# Searching among crystals of four elements for a given effective hole mass

Among 14 crystals of four elements, the aim is to find one whose effective hole mass is 0.54 mₑ, within 0.10 mₑ. Each candidate is calculated in turn with LAK using VASP.

For each candidate, the minimum direct gap is already known from earlier calculations:

```
candidate   structure  minimum direct gap (eV)
HfGe2SnO8        Cmm2                      2.6
InB2PN2          P3m1                      0.8
SrCaAsI          Pmm2                      1.5
Cs2AgAsCl6      Fm-3m                      2.8
KYTi2O6          Amm2                      3.1
LuYAl2O6          R32                      6.0
BaHfAl2O6      P4/mmm                      3.1
ZrAl2PbO6         R32                      3.2
Sc2Ga2InN5       R-3m                      2.8
YScIn2N4           Cm                      1.9
Na2WSnO6          R-3                      3.6
Cd6Te3Se2S       P3m1                      0.6
Hf2TiSiO8       I-4m2                      4.2
Sc2Al2InN5       R-3m                      2.9
```

In earlier results for crystals of four elements, minimum direct gap and effective hole mass have mostly risen together, a larger minimum direct gap going with a larger effective hole mass. This helps decide which candidate to try.

For the first candidate, Sc2Al2InN5, the result is 0.69 mₑ.

Too high, so Cs2AgAsCl6 is tried next, with a smaller minimum direct gap of 2.8 eV. Its result is 0.45 mₑ.

This crystal is the one that was looked for, so the search ends after two runs.